## Biaxial strain in the (0001) plane as a handle on the density of states near the Fermi level of Ni (hcp)

Here's a search for the biaxial strain in the (0001) plane at which Ni (hcp) has a density of states near the Fermi level of 1.91 states/eV per atom (tolerance 0.02 states/eV per atom). All runs are PBE, done in FLEUR MaX-R8.1. The structures themselves come from an earlier relaxation with PBEsol, not with the method used here. The calculations can only be done at -1.5, 0, +1.5 and +3 %. Any answer has to come from that set.

First run: 0 %, giving 1.97 states/eV per atom. Too high. With only one point it isn't clear which way to move, so I tried -1.5 % next and got 1.86 states/eV per atom. That's where the search stops, with no setting inside the tolerance. The target, 1.91 states/eV per atom, lies between what -1.5 % and 0 % give, and those two are neighbours. -1.5 % is the closer of the pair at 1.86 states/eV per atom, and linear interpolation puts the crossing near -0.8 %.